**Setting biaxial strain in the (010) plane so that ScNbSi2 (Pmn2_1) has the wanted minimum optical phonon frequency**

PBEsol calculations in VASP are used to find the biaxial strain in the (010) plane at which ScNbSi2 (Pmn2_1) has a minimum optical phonon frequency of 162.1 cm⁻¹, to within 0.8 cm⁻¹. Calculations can be done at -2.4, -1.2, 0, +1.2 and +2.4 % only.

At +1.2 % the calculation gives 150.3 cm⁻¹. The value is below the target, and the direction is not yet known. Second run at -1.2 % gives 158.6 cm⁻¹.

From a linear estimate, the target lies at about -2.2 %. Running the nearest setting, -2.4 %: 161.7 cm⁻¹. That lies close enough to the target of 162.1 cm⁻¹, and the search stops here after three runs.